Which of 10 crystals that contain lead has a volume per atom of 12.66 Å³, within 0.80 Å³, was determined by calculating the volume per atom of the candidates one by one with PET-OMat-S in UPET 0.3.1. The table below summarizes the mean atomic mass of the candidates, which was known prior to the search.

```
candidate,mean atomic mass (u)
SiPbO3 (cubic perovskite),57
Hg2Pb4SeS5 (P3m1),122
Ti4Pb2O9F2 (C2/m),46
KPbP (Imma),92
ZnPbS2 (R-3m),84
BaMg2PbSb (Pmm2),103
FeCoCuPb (F-43m),96
CaPb2 (P6_3/mmc),151
AlPb2 (I4/mmm),147
SnPbSeS (P4/mmm),109
```

Among crystals that contain lead, a higher mean atomic mass has been found in earlier results to go mostly with a larger volume per atom, and the selection was guided accordingly.

1. A value of 32.85 Å³ was obtained for the first candidate, CaPb2.
2. Since the value exceeded the target, ZnPbS2, with a lower mean atomic mass of 84 u, was calculated next, yielding 21.42 Å³.
3. A crystal with a lower mean atomic mass was required, since the result was too high. For Ti4Pb2O9F2, with 46 u, the calculation yielded 12.89 Å³.

With this value, the crystal sought was found, and no further candidates were examined.